The question is which of 12 crystals that contain iron has a Debye temperature of 270 K, within 8 K. We calculate the Debye temperature one candidate at a time, with MACE-MPA-0 in MACE 0.3.16. For each candidate the mean nearest-neighbour distance is known from earlier calculations, and the values are as follows.

```
candidate   structure  mean nearest-neighbour distance (Å)
MgFeS2O8         Amm2                               1.5767
Fe3CoNiPt        P4mm                               2.5310
Zn5FeO6            Cm                               2.0062
FeNi4Pd2Pt       P4mm                               2.5527
MnFeNi9Pt        P4mm                               2.5127
MnFe2Co          Imma                               2.4724
Fe5CuSe6          R-3                               2.4980
Fe2Ni3Au3       P-4m2                               2.6496
Fe3Ni5Pt4        Pmmm                               2.6005
Fe4Ni            R-3m                               2.4703
Mn2FeSb         F-43m                               2.6028
MnFe7Ni5Ir       P4mm                               2.5210
```

Earlier results for crystals that contain iron show that those with a larger mean nearest-neighbour distance mostly have a lower Debye temperature, and this guides the choice. First we calculate Zn5FeO6 and obtain 363 K. Too high. The next candidate, Fe4Ni, has a larger mean nearest-neighbour distance of 2.4703 Å and gives 454 K. The result for Fe4Ni moved away from the target, against the rule of thumb, so the mean nearest-neighbour distance is not all that counts. We continue with the search. Since the value is too high, we pick a candidate with a larger mean nearest-neighbour distance. That is Fe2Ni3Au3, at 2.6496 Å, which yields 275 K. That matches the target of 270 K, so this crystal is the one sought.